This search looked for the pressure that brought the minimum direct gap of Ba2SrO3 (P-3m1) to 2.446 eV, within 0.006 eV, using PBE calculations in GPAW 26.7.0. Runs were possible only at 0, 1, 2, 3 and 4 GPa.

At 0 GPa, the first result was 2.466 eV. Because the first run had already used an extreme setting and its value was too high, the search could only move in one direction. The next run used 2 GPa, which gave 2.399 eV.

A linear estimate from the last two runs put the target at about 0.6 GPa, so the next run was at 1 GPa, the closest setting available. It gave 2.434 eV. Between the adjacent settings 0 GPa and 1 GPa, the result passed through 2.446 eV without either value landing within the tolerance. The recorded best was 1 GPa, with 2.434 eV. On a straight line between the two results, the target would be reached at about 0.6 GPa.